# Step by step: choosing the biaxial strain in its plane for a wanted film height in Pt3Te2SeS3 (single layer)

Suppose we need the film height of Pt3Te2SeS3 (single layer) to be 2.576 Å, to within 0.007 Å. At which biaxial strain in its plane does that happen? Calculations with PBE in GPAW can tell us. In this tutorial, the only settings we can run are -1, 0, +1 and +2 %.

Our first try is at -1 %, and it gives 2.706 Å. The first run already used a setting at the end of the range, and its value came out too high. That leaves only the settings on one side of it, so the next run uses +1 %. It gives 2.618 Å.

From the last two runs, a linear estimate puts the target at roughly +2.0 %. We take +2 %, the nearest available setting, and obtain 2.575 Å. We are now within the tolerance, which ends the search after three runs.

Here is a summary of all the runs, arranged in the order in which they were performed.

```
strain (%)  height (Å)
-1               2.706
1                2.618
2                2.575
```